Which of 10 crystals of space group P-6m2 has a Fermi velocity of 9.352 ×10⁵ m/s, to within 0.200 ×10⁵ m/s? The Fermi velocity is calculated with SCAN in VASP, one candidate at a time.

For each candidate the volume per atom has been calculated before, and the values are listed in the table.

\begin{tabular}{lr}
\hline
candidate & volume per atom (Å³) \\
\hline
Li2CdSn & 20.841 \\
TiMoSi2 & 14.752 \\
InPS2 & 20.288 \\
Li2CdGe & 18.444 \\
Co3Rh & 11.526 \\
Li2CdSi & 17.998 \\
TiWSi2 & 14.671 \\
NiRu2Mo & 13.183 \\
Li2CdPb & 21.800 \\
TaWN2 & 10.393 \\
\hline
\end{tabular}

Previous results for crystals of space group P-6m2 suggest that a larger volume per atom generally accompanies a higher Fermi velocity. The choice of candidate is guided by this. Starting with TiWSi2, the calculation gives 4.774 ×10⁵ m/s. Since the value is too low, we choose Li2CdSn, with a larger volume per atom of 20.841 Å³, and obtain 9.277 ×10⁵ m/s. That matches the target of 9.352 ×10⁵ m/s, so this crystal is the one sought.